I search for the share of Bi replaced by Sb that gives LaPtBi (half-Heusler) a volume per atom of 25.810 Å³, within 0.060 Å³. The runs use PBEsol in the unnamed code. The available runs cover 0, 25, 50, 75 and 100 %, with nothing in between.

The first run, at 50 %, gives 26.393 Å³. The value lies above the target. To find the direction, I add a run at 75 %, which gives 26.087 Å³. The linear estimate from the last two runs puts the target at about 98 %. At 100 %, the closest setting I can use, the value is 25.805 Å³. It falls within the tolerance, which ends the search after three runs.